# Target formation energy among crystals of four elements

Among 12 crystals of four elements, I search for a formation energy of -1.486 eV/atom within 0.100 eV/atom, using AM05 in SIESTA 5.4.2 for one candidate after another.

Each candidate's mean atomic mass is known beforehand and appears below.

| candidate | mean atomic mass (u) |
|---|---|
| Al2InAgTe4 (I-4) | 98.4 |
| InAg9GeBi (P3m1) | 113.9 |
| TaNb2VN4 (Pmm2) | 59.2 |
| Mg3ZnSn2O8 (R-3m) | 36.0 |
| NaZr2BiO6 (Fm-3m) | 51.0 |
| Mg3Hg4Se5S2 (R3m) | 95.3 |
| TiNbSiGe (Pmm2) | 60.4 |
| La2YScO6 (R3) | 50.8 |
| Mg2SiSnO6 (Cm) | 29.1 |
| Sr2TiSnO6 (Fm-3m) | 43.8 |
| RbKCd2F6 (Fm-3m) | 46.3 |
| RbTlSnF6 (P3m1) | 58.1 |

My choice was guided by earlier results for crystals of four elements. In these, a higher mean atomic mass mostly comes with a higher formation energy. The first candidate is RbKCd2F6, with a formation energy of -2.463 eV/atom. The result is too low. I move to a higher mean atomic mass and try TiNbSiGe (60.4 u), which gives -0.456 eV/atom. A linear estimate gives a mean atomic mass of about 53.2 u. The nearest remaining candidate is NaZr2BiO6 with 51.0 u, and its result is -2.467 eV/atom. From a straight line through the last two points, the target should lie at a mean atomic mass of about 55.6 u. Among the remaining crystals, RbTlSnF6 at 58.1 u is closest. It gives -2.469 eV/atom. The result for RbTlSnF6 moved away from the target, against the rule of thumb, so the mean atomic mass is not all that counts. I continue the search. Since the value is below the target, I choose TaNb2VN4, whose mean atomic mass is higher at 59.2 u. Its result is -1.472 eV/atom. So this crystal is the one I was looking for, found after five runs.